# Finding a crystal with a set bulk modulus among crystals that contain scandium

The search covers 11 crystals that contain scandium. Target: a bulk modulus of 146.0 GPa, within 4.0 GPa. Each candidate is calculated in turn, with PBEsol in SIESTA 5.4.2.

Known values of the formation energy, from earlier calculations, are as follows:

| candidate | structure | formation energy (eV/atom) |
|---|---|---|
| ScN | zinc blende | −1.95 |
| Sc3TlC | Pm-3m | −0.72 |
| YScInN3 | I4mm | −1.46 |
| ScAg3C | Pm-3m | 0.56 |
| Sc3BiO6 | R3 | −3.09 |
| ScAgS2 | P3m1 | −1.37 |
| ScTaSi2O8 | I-4m2 | −3.06 |
| ScGaCu2S4 | I-42m | −0.96 |
| ScZn3B | Pm-3m | 0.17 |
| ScGaCu2O4 | P-3m1 | −1.90 |
| Sc2CdO4 | spinel | −3.00 |

Earlier results cover crystals that contain scandium. In these, the bulk modulus is mostly lower where the formation energy is higher. The search uses this as a guide.

The opening candidate, ScZn3B, yields 104.3 GPa. The result is too low. Next is ScGaCu2S4, with a lower formation energy (−0.96 eV/atom). It gives 83.5 GPa. The rule of thumb fails for ScGaCu2S4. The result moved away from the target. The formation energy is only a partial guide. The next candidate, Sc2CdO4, has a lower formation energy of −3.00 eV/atom, chosen because the last result was too low. Its result is 151.0 GPa. The value lies above the target. A candidate with a higher formation energy is needed. ScN, at −1.95 eV/atom, gives 145.0 GPa. This crystal fits the requirement. No further candidates are needed.